Which of 8 crystals of space group Cmm2 has an effective hole mass of 2.1 mₑ, within 0.1 mₑ? The effective hole mass is calculated with GLLB-SC in GPAW, one candidate at a time. The structures used here come from an earlier relaxation with r2SCAN. Earlier calculations give the minimum direct gap of each candidate, as listed in the table below.

\begin{tabular}{lr}
\hline
candidate & minimum direct gap (eV) \\
\hline
Mg3Zn3Cd2Se8 & 2.80 \\
VCu3Se2S2 & 1.87 \\
NbCu3Se2S2 & 2.93 \\
Nb2MoO8 & 3.24 \\
Mg3Zn3Cd2S8 & 3.93 \\
Ta2MoO8 & 3.08 \\
Mg3Zn3Cd2Te8 & 2.45 \\
Hf2SiGeO8 & 5.35 \\
\hline
\end{tabular}

For crystals of space group Cmm2, earlier results show that minimum direct gap and effective hole mass mostly rise together: a larger minimum direct gap usually means a larger effective hole mass. The choice follows from this.

Our first choice is Mg3Zn3Cd2S8, and its effective hole mass is 0.6 mₑ.

The value falls short of the target, which points to a crystal with a larger minimum direct gap. Hf2SiGeO8 has 5.35 eV, and its calculation gives 2.1 mₑ.

No further crystals need to be checked, since this one is within the tolerance of the target.